Using SIESTA with PBEsol+D3(BJ), the density was computed candidate by candidate to find which of 9 crystals that contain oxygen comes to 6.31 g/cm³ within 0.10 g/cm³. Each candidate's mean atomic mass, known before the search, is shown below.

| candidate | mean atomic mass (u) |
|---|---|
| SiO2 (P3_121) | 20.0 |
| SnSiO4 (Pmn2_1) | 35.1 |
| Na2O (antifluorite) | 20.7 |
| Mg5ZnO6 (Cmmm) | 23.6 |
| BaSrAgSbO6 (I-4) | 55.1 |
| ZnO (P4_2/mnm) | 40.7 |
| Zn2Al3InO8 (Cm) | 32.5 |
| CdH2O2 (P-3m1) | 29.3 |
| Ag4SO (P-43m) | 79.9 |

In earlier results for crystals that contain oxygen, a higher mean atomic mass usually came with a higher density. Candidates were selected with this in mind.

The first candidate is CdH2O2, with a calculated density of 5.26 g/cm³. Below target. Next is BaSrAgSbO6, chosen for its higher mean atomic mass (55.1 u), with the result 6.65 g/cm³. Next, ZnO is chosen, since its mean atomic mass of 40.7 u lies nearest to 48.8 u, where a straight line through the last two results meets the target. It gives 5.60 g/cm³. No crystal meeting the criterion was found. Taken together, the computed results and the search rule place the required mean atomic mass between 40.7 u and 55.1 u, and none of the candidates not yet computed lies in this window. The nearest value obtained was 6.65 g/cm³, for BaSrAgSbO6.